We want to find the pressure that brings the density of Ta3VS10 (Pmm2) to 5.02 g/cm³, with a tolerance of 0.01 g/cm³, using PBE calculations in VASP 6.6.1. The setting cannot be varied freely here, because results can be obtained at 0, 1, 2, 3 and 4 GPa and at no other values.

We begin at 0 GPa and obtain 4.91 g/cm³.

So far the value is too low. Since pressure raises the density, the next setting should lie on the side that corrects this, and we therefore try 2 GPa, which gives 5.02 g/cm³.

Since this is close enough to the target of 5.02 g/cm³, no further runs are needed.